At which pressure does the lattice parameter a of TiSnPb2O6 (P4/mmm) come to 3.98 Å, within 0.01 Å? We answer this with calculations using PBEsol in GPAW. Runs are possible only at 0, 3, 6 and 9 GPa, and the search therefore stays within this set.

The first run, at 6 GPa, gives 3.96 Å.

The current value is too low. Since pressure usually shortens the lattice parameters, the search moves to 0 GPa, which gives 4.01 Å.

A straight line through the last two runs reaches the target at about 3.6 GPa. The nearest available setting is 3 GPa, and it gives 3.98 Å.

The result meets the target of 3.98 Å within the tolerance, so the search stops here.

We collect every run from the steps above in the following table, in the order of execution.

```
pressure (GPa)  a (Å)
6                3.96
0                4.01
3                3.98
```